Share of Ni replaced by Co as a means of setting the density of Al4Ni3Pt (P4/mmm)

The aim is to find, by calculation with SevenNet-l3i5 in SevenNet 0.13.0, the share of Ni replaced by Co for which the density of Al4Ni3Pt (P4/mmm) equals 7.97 g/cm³ within 0.01 g/cm³. Calculations are available at 0, 33.3, 66.7 and 100 % and at no other settings.

The first run, at 33.3 %, gives 7.88 g/cm³. This is too low. Since a single run does not show in which direction to move, a second run is made at 100 %. It gives 8.07 g/cm³. A linear estimate from the last two results puts the target near 65 %. The closest setting that can be used is 66.7 %, where the result is 7.97 g/cm³. Since this falls within the tolerance, the search is complete.